At which pressure does the lattice parameter a of Hf2NiRuSi2 (R-3m) come to 3.9037 Å, within 0.0030 Å? Calculations with LDA in VASP 6.6.1 are used to answer this. Calculations are available only at the following settings: 0, 1.5, 3 and 6 GPa.

The search starts at 6 GPa, with a result of 3.8743 Å. It is known that pressure usually shortens the lattice parameters. As the value was too low, the search moved to 3 GPa, and the result was 3.8989 Å. The last step went in the right direction but not far enough. The next run, further on at 1.5 GPa, gives 3.9119 Å. The target of 3.9037 Å falls between the results for 1.5 GPa and 3 GPa, which are neighbouring settings. Both results miss it by more than the tolerance. The nearest is 3 GPa, which gives 3.8989 Å. On a straight line between the two, the target corresponds to roughly 2.4 GPa.